To find where the strain normal to the plane of CrB (Cmcm) equals 1.41 % within 0.10 %, we vary the biaxial strain in the (001) plane and calculate each setting with SevenNet-l3i5 in SevenNet. We compute this quantity only at -1.6, -0.8, +0.8 and +1.6 %.

We start at +1.6 % and obtain -1.35 %.

With the current value too low, we turn to +0.8 %, because a crystal that is stretched in a plane usually gets thinner across it. This run yields -0.68 %.

A linear estimate from the last two runs puts the target near -1.70 %, so we run at -1.6 %, the closest available setting, and obtain 1.40 %.

This run satisfies the tolerance and completes the search.